Among 12 films with (11-20) faces, we look for an ionisation energy of 5.30 eV, allowing 0.08 eV. Candidates are calculated one after another with PBEsol in GPAW 26.7.0.

Earlier calculations provide the following band gaps for the candidates.

```json
[
  {"candidate": "BaSrPI(11-20)", "crystal structure": "R3m", "film": "9.2 Å", "band gap (eV)": 1.301},
  {"candidate": "Mg3Te2S(11-20)", "crystal structure": "P-3m1", "film": "8.0 Å", "band gap (eV)": 1.177},
  {"candidate": "Zn3BeSeS3(11-20)", "crystal structure": "P3m1", "film": "5.6 Å", "band gap (eV)": 2.621},
  {"candidate": "KBiS2(11-20)", "crystal structure": "R-3m", "film": "6.1 Å", "band gap (eV)": 0.794},
  {"candidate": "HgZnTe2(11-20)", "crystal structure": "R3m", "film": "4.4 Å", "band gap (eV)": 1.712},
  {"candidate": "LiBC(11-20)", "crystal structure": "P6_3/mmc", "film": "8.2 Å", "band gap (eV)": 1.204},
  {"candidate": "AlAgO2(11-20)", "crystal structure": "R-3m", "film": "4.3 Å", "band gap (eV)": 1.487},
  {"candidate": "AlGa2BAs4(11-20)", "crystal structure": "P3m1", "film": "3.8 Å", "band gap (eV)": 1.357},
  {"candidate": "SiGe(11-20)", "crystal structure": "wurtzite", "film": "5.9 Å, H-capped", "band gap (eV)": 2.088},
  {"candidate": "GaInSb2(11-20)", "crystal structure": "R3m", "film": "6.7 Å", "band gap (eV)": 0.000},
  {"candidate": "MgTiO3(11-20)", "crystal structure": "R-3", "film": "7.6 Å", "band gap (eV)": 2.858},
  {"candidate": "Ge2TeSe(11-20)", "crystal structure": "R3m", "film": "6.1 Å", "band gap (eV)": 0.453}
]
```

Among films with (11-20) faces, a larger band gap has mostly gone with a higher ionisation energy in earlier results. We use this to pick candidates.

The first candidate is Zn3BeSeS3(11-20), with an ionisation energy of 6.12 eV.

The result is above the target. Next is HgZnTe2(11-20), with a smaller band gap of 1.712 eV, giving 5.23 eV.

This crystal fits the search, and no further candidates need to be checked.